**The strain along [100] under uniaxial stress at which Ag4SiGeS6 (P1) reaches a target band gap**

The aim is to find the strain along [100] under uniaxial stress that brings the band gap of Ag4SiGeS6 (P1) to 0.93 eV within 0.01 eV. We calculate this with PBEsol+D3 in SIESTA. All crystal structures are relaxed beforehand with r2SCAN. We compute this quantity only at -2, -1, 0, +1 and +2 %.

A first calculation at 0 % gives 0.89 eV.

This lies below the target, and one point cannot show how the value changes, so a second run follows at -2 %. It gives 0.97 eV.

A straight line through the last two runs reaches the target at about -1.0 %. The nearest available setting, -1 %, gives 0.94 eV.

This run satisfies the tolerance and completes the search.